This search looks for the strain along [110] under uniaxial stress that gives SiC (zinc blende) a mean nearest-neighbour distance of 1.8883 Å, to within 0.0002 Å. Each run is a PBEsol calculation in VASP 6.6.1. The possible settings are -2, -1, 0, +1 and +2 %. Values between them were not calculated.

At 0 %, the first result is 1.8876 Å.
The result so far was too low. Since stretching a crystal usually moves its atoms apart, the next run used +2 %. It gave 1.8889 Å.
A linear estimate from the last two runs puts the target near +1.1 %. The closest setting is +1 %, which gives 1.8883 Å.
This is close enough to the target. The search took three runs in all.

A full list of the runs follows. The table keeps the order in which they were made.

| strain (%) | mean nearest-neighbour distance (Å) |
|---|---|
| 0 | 1.8876 |
| 2 | 1.8889 |
| 1 | 1.8883 |